The search covers 12 films with (001) faces, with the goal of an electron affinity of 2.083 eV to within 0.200 eV. Candidates are calculated one by one with PBEsol as implemented in the unnamed plane-wave code. Values of the band gap for the candidates are known from earlier calculations and are collected below.

```json
[
  {"candidate": "PbTe(001)", "crystal structure": "rock salt", "film": "9.7 Å", "band gap (eV)": 0.78},
  {"candidate": "LiNbO3(001)", "crystal structure": "C2/c", "film": "19.6 Å", "band gap (eV)": 2.78},
  {"candidate": "Ti2GeSnO8(001)", "crystal structure": "Immm", "film": "9.8 Å", "band gap (eV)": 1.38},
  {"candidate": "ZnSb(001)", "crystal structure": "Pbca", "film": "8.1 Å", "band gap (eV)": 0.41},
  {"candidate": "GaCl2(001)", "crystal structure": "Pnna", "film": "9.5 Å", "band gap (eV)": 3.70},
  {"candidate": "NbNiO4(001)", "crystal structure": "P2/c", "film": "7.5 Å", "band gap (eV)": 0.35},
  {"candidate": "Mg2PbSe3(001)", "crystal structure": "–", "film": "9 Å, Mg at the surface", "band gap (eV)": 0.30},
  {"candidate": "WPbS4(001)", "crystal structure": "I4_1/a", "film": "3.9 Å", "band gap (eV)": 1.07},
  {"candidate": "Si(001)", "crystal structure": "Cmcm", "film": "19.0 Å, H-capped", "band gap (eV)": 0.43},
  {"candidate": "NaMgF3(001)", "crystal structure": "Pnma", "film": "5.4 Å", "band gap (eV)": 5.67},
  {"candidate": "PtSbAs(001)", "crystal structure": "P2_13", "film": "6.2 Å", "band gap (eV)": 0.32},
  {"candidate": "Ca2PN3(001)", "crystal structure": "Cmce", "film": "16.8 Å", "band gap (eV)": 2.69}
]
```

Earlier results for films with (001) faces indicate that the band gap and the electron affinity mostly move in opposite directions. Candidates with a larger band gap are therefore expected to have a smaller electron affinity. The search begins with LiNbO3(001), and the calculation gives 3.475 eV. Because the last result is too high, the search moves to a crystal with a larger band gap, namely GaCl2(001) (3.70 eV). The result is 3.251 eV. Since the result is above the target, a crystal with a larger band gap is chosen next. This is NaMgF3(001), whose band gap is 5.67 eV, and its result is 2.057 eV. Since this result is within the tolerance of the target value, the search among the candidates is complete.